I looked for the biaxial strain in the (001) plane at which PdH12C12N2Cl4 (P-1) has a strain normal to the plane of −1.42 %, allowing 0.10 % either way, and used r2SCAN+D3(BJ) in the unnamed plane-wave code for every run. Runs can be done at -1, -0.5, +0.5 and +1 % and at no other setting.

The search began at +1 %, with a result of −2.02 %. The value so far is too low. Since a crystal that is stretched in a plane usually gets thinner across it, I moved to +0.5 %, which gave −1.46 %. Since this lies within the tolerance, no further runs were needed. The search took two runs in total.